This entry searches 12 crystals of four elements for one with a band gap of 1.874 eV, allowing 0.100 eV. I calculate candidates in turn with HSE06@PBE, using GPAW 26.7.0. The structures used here come from earlier relaxations with PBE. Each candidate's mean atomic mass is already available and appears in the table below.

| candidate | structure | mean atomic mass (u) |
|---|---|---|
| MgZnIn4O8 | F-43m | 48.4 |
| Al2GaInO6 | R32 | 33.5 |
| TaInSi2O8 | I-4m2 | 40.0 |
| LiAgSO4 | P6_3 | 30.1 |
| TaAg2AsO6 | R-3 | 56.8 |
| AlGa6InN8 | Pm | 42.0 |
| BaZrAl2O6 | R32 | 37.9 |
| Mg2Cd2Te3Se | Pmm2 | 91.9 |
| SiGeSn2O8 | Cmm2 | 38.8 |
| Cd2SiSnO6 | R3 | 46.8 |
| Al2Ga2InP5 | Cm | 46.3 |
| CsPbCl2F | Cmmm | 86.0 |

Among crystals of four elements, the mean atomic mass and the band gap have mostly moved in opposite directions in earlier results: where the mean atomic mass is higher, the band gap is usually smaller. The search uses this as a guide. The calculation for AlGa6InN8, the first candidate, gives 2.473 eV. That is too high, so the next candidate should have a higher mean atomic mass: MgZnIn4O8, with 48.4 u. It gives 2.971 eV. The result for MgZnIn4O8 moved away from the target, against the rule of thumb, so mean atomic mass is not all that matters. The search continues. Since the value is too high, a higher mean atomic mass is needed. CsPbCl2F has 86.0 u and gives 3.275 eV. Against the tendency, CsPbCl2F moved the value away from the target. Mean atomic mass is clearly not all that counts. I continue. Since the value is too high, a higher mean atomic mass is needed. Mg2Cd2Te3Se has 91.9 u and gives 1.895 eV. That matches the target of 1.874 eV, and the search stops after four runs.